Matching a wanted volume per atom within crystals that contain zirconium

This search looks among 16 crystals that contain zirconium for one whose volume per atom is 15.200 Å³ within 0.400 Å³, calculating candidates one by one with PBE in CP2K. The table below gives the known mean atomic mass of each candidate.

```
candidate      structure  mean atomic mass (u)
Sc3ZrHf2FeTe2       Amm2                    99
ZrAlAg2BO6           R3m                    40
ZrTa               P-3m1                   136
ZrTiO4            Pmn2_1                    34
ZrZn2Cu4GeS8        Amm2                    50
Ba2ZrSnO6          Fm-3m                    58
ZrTe             WC type                   109
ZrTi2NbO8            P-1                    34
Zr2HfAl          Heusler                    97
ZrNiGe2             Immm                    74
ZrGeO4            Pmn2_1                    38
ZrHfO4            P4/mmm                    56
ZrTaGe2             Immm                   104
Sr3Zr2HfO9          Cmmm                    51
ScZrN2            P4/mmm                    41
SrZrC4              C2/m                    38
```

The choice of candidates was guided by earlier results for crystals that contain zirconium, in which a higher mean atomic mass mostly came with a larger volume per atom.

The first candidate is ZrTi2NbO8, whose volume per atom comes out as 11.703 Å³. To raise the result, we choose a crystal with a higher mean atomic mass, Ba2ZrSnO6 at 58 u, which gives 15.123 Å³. This is the crystal that was sought, and the search ends here.